The question here is at which biaxial strain in the (0001) plane the band gap of Si (P6_3/mmc) reaches 0.951 eV, within 0.007 eV. We'll answer it with HSE06 calculations in VASP. The geometries come from an earlier relaxation with PBEsol. Keep in mind that the choices are 0, +1.5, +3 and +4.5 %. We can't do a run at any other setting.

First try: 0 %, which gives 0.995 eV. Too high on the first try, and that was at the end of the range, so there is nothing further in that direction. We go to +3 %, which comes out at 0.953 eV. This is close enough to 0.951 eV, within the tolerance, so the search is done after two runs.